## How the pressure can bring AlS (P6_3/mmc) to a wanted band gap

This part of the report searches for the pressure that gives AlS (P6_3/mmc) a band gap of 1.580 eV, within 0.030 eV, based on calculations with r2SCAN+D3(BJ) in the unnamed plane-wave code. Only the settings 0, 1.5, 3 and 6 GPa were available for the runs.

At 0 GPa, the first calculation gives 1.879 eV. Run one used an end setting and came out too high. That leaves settings on one side only. Next is 1.5 GPa, which gives 1.708 eV. Drawing a straight line through the last two results, the target would be reached at about 2.6 GPa. The closest setting available is 3 GPa, and it gives 1.586 eV. With 1.586 eV at 3 GPa, the target of 1.580 eV is met, and the search was completed in three runs.